## Candidates for a target change in volume per atom among point defects in crystals that contain sulfur

Among 12 point defects in crystals that contain sulfur, a crystal with a change in volume per atom of 1.304 % ± 0.200 % is sought. Candidates are calculated one by one with r2SCAN+D3(BJ) in the unnamed plane-wave code.

Values of the distance to the site's neighbours from earlier calculations are given for each candidate in the table below.

```json
[
  {"candidate": "TaMoSe2S2", "crystal structure": "P-6m2", "defect": "Cl-doped, cell of 24 atoms", "mean distance to neighbours (Å)": 2.5770},
  {"candidate": "ZrSnS4", "crystal structure": "P-3m1", "defect": "V-doped, cell of 24 atoms", "mean distance to neighbours (Å)": 2.4320},
  {"candidate": "NbS2", "crystal structure": "CdI2 type", "defect": "V-doped, cell of 27 atoms", "mean distance to neighbours (Å)": 2.4371},
  {"candidate": "Sb2AsS2", "crystal structure": "C2/m", "defect": "I-doped, cell of 30 atoms", "mean distance to neighbours (Å)": 2.9226},
  {"candidate": "In2Ag2Se3S", "crystal structure": "C2", "defect": "O-doped, cell of 32 atoms", "mean distance to neighbours (Å)": 2.2218},
  {"candidate": "Bi2S2O", "crystal structure": "P4/nmm", "defect": "25% Te", "mean distance to neighbours (Å)": 3.0544},
  {"candidate": "NbWSeS3", "crystal structure": "Cm", "defect": "P-doped, cell of 24 atoms", "mean distance to neighbours (Å)": 2.4341},
  {"candidate": "Hf2SnSe3S3", "crystal structure": "P3m1", "defect": "Al-doped, cell of 36 atoms", "mean distance to neighbours (Å)": 2.4722},
  {"candidate": "Bi2Sb2Te5S", "crystal structure": "Cm", "defect": "Cd-doped, cell of 30 atoms", "mean distance to neighbours (Å)": 3.0580},
  {"candidate": "Sc2S3", "crystal structure": "Fddd", "defect": "Sb-doped, cell of 40 atoms", "mean distance to neighbours (Å)": 2.8974},
  {"candidate": "ZnGa2S4", "crystal structure": "P-42m", "defect": "Au-doped, cell of 28 atoms", "mean distance to neighbours (Å)": 2.4388},
  {"candidate": "GaCuHg2S4", "crystal structure": "I-4", "defect": "25% Ag", "mean distance to neighbours (Å)": 2.5102}
]
```

The selection uses a trend seen in earlier results for point defects in crystals that contain sulfur: a larger distance to the site's neighbours mostly comes with a larger change in volume per atom.

GaCuHg2S4 with 25% Ag is taken first. Result: -1.544 %.

Since the result falls short of the target, the search turns to Sb-doped Sc2S3, whose distance to the site's neighbours is larger, at 2.8974 Å. Its result is 1.279 %.

This meets the target within the tolerance, and the search among the crystals ends here.